Search over strain along [001] under uniaxial stress for a target density of Ba2HfTiO6 (Amm2)

I wanted to find the strain along [001] under uniaxial stress at which Ba2HfTiO6 (Amm2) had a density of 6.978 g/cm³, to within 0.010 g/cm³, and ran PBE calculations in GPAW to find it. The set of settings open to calculation was -2.4, -1.2, 0, +1.2 and +2.4 %, and nothing else.

The starting point was 0 %, and the run there gave 6.923 g/cm³. The result so far was too low, and stretching a crystal usually lowers its density. That pointed to -1.2 % as the next setting, which gave 6.974 g/cm³. That was within the tolerance of the target, so the search stopped there.